A search of crystals of space group I4/mmm that contain oxygen for a given minimum direct gap

The target is a minimum direct gap of 1.484 eV, within 0.090 eV. The candidates are 10 crystals of space group I4/mmm that contain oxygen. They are calculated one after the other with LDA in CP2K. Below are the candidates with their formation energy, taken from earlier calculations.

```
candidate	formation energy (eV/atom)
Ca5S4O	-2.44
Bi2SeO2	-0.98
Sc2SeO2	-3.20
CaO2	-2.19
Mg2SiO4	-2.72
Bi2SO2	-1.01
Mg4ZnO5	-2.60
Cs2HgO2	-1.19
Cd2SiO4	-1.80
CsAgO	-0.89
```

Among crystals of space group I4/mmm that contain oxygen, those with a higher formation energy mostly have a smaller minimum direct gap. We use this trend to choose the next candidate.

1. The search begins with Cd2SiO4. The result is 1.853 eV.
2. This is too high. The next candidate should have a higher formation energy. Bi2SO2, at -1.01 eV/atom, gives 1.536 eV.

Its result lies within the tolerance of the target value, 1.484 eV. This crystal is the one sought.